# Finding the biaxial strain in the (010) plane that gives PbZrO3 (Amm2) a set strain normal to the plane

For PbZrO3 (Amm2), we search for the biaxial strain in the (010) plane that brings the strain normal to the plane to 0.678 %. A result within 0.100 % counts as a match. The method is PBEsol, and the program is VASP 6.6.1. The runs are limited to -1.6, -0.8, +0.8 and +1.6 %.

We start at -1.6 %. The result is 1.291 %. The result was too high, so the setting had to change. From physics, a crystal that is stretched in a plane usually gets thinner across it. This points to -0.8 %, which gave 0.642 %. This result is within the tolerance. The search took two runs in total. An interpolation between the runs puts the exact value of 0.678 % at about -0.844 %.